Search among 10 crystals that contain zinc for an elastic constant C12 of 29 GPa (tolerance 4 GPa). Each candidate run separately, PET-OMat-S in UPET 0.3.1. Known values of volume per atom from previous calculations, per candidate:

```
candidate,structure,volume per atom (Å³)
ZnSnS2,R-3m,20.62
Zn3BeS4,P-43m,18.64
VZn2BO6,R3,10.04
ZnNiAuRh,F-43m,14.07
Mg6Zn2AlN,P4/mmm,21.60
Zn3Cd2CuO6,P3m1,13.72
Zn2SnS3,P-3m1,19.20
ZnAlSbSe,R3m,27.10
Li2NbZnO4,P-6m2,11.51
ZnCd3Te3Se,R3m,32.99
```

Previous results for crystals that contain zinc: larger volume per atom, mostly lower elastic constant C12. Used to order the candidates.

First candidate: ZnNiAuRh. Elastic constant C12: 170 GPa.

Too high, so the search moves to a larger volume per atom. ZnCd3Te3Se, with 32.99 Å³, gives 28 GPa.

Accepted as the crystal looked for. Total: two runs.